This search looks for the share of Si replaced by C that gives Si (Ia-3) a volume per atom of 7.4 Å³, within 0.6 Å³. Each run is a calculation with PBE in GPAW. The calculations could be run only at 0, 12.5, 50, 75 and 100 %.

We start at 100 %. The result is 5.6 Å³. Starting at one end of the range gave a value below the target. The search can now only go in one direction. It continues with 75 %. The result there is 7.5 Å³. The value falls within the tolerance. With two runs, the search is complete.